This memo tracks a search: for AlGa2N3 (P3m1), what biaxial strain in the (0001) plane brings the mean nearest-neighbour distance to 1.9285 Å within 0.0009 Å? Each run uses PET-OMat-S+D3(BJ) in UPET. The settings available for runs are 0, +0.5, +1 and +1.5 %, and only those.

The first run, at 0 %, gives 1.9221 Å. So far the result is too low. We know that stretching a crystal usually moves its atoms apart, so that points to +0.5 % as the next setting. It gives 1.9266 Å. Right direction, not enough distance. The next run is further on, at +1 %, and gives 1.9311 Å. No setting hits the target. The target of 1.9285 Å falls between the results for +0.5 % and +1 %, but neither lands within the tolerance. The closest is +0.5 %, at 1.9266 Å. A straight line between the two puts the target at roughly +0.71 %.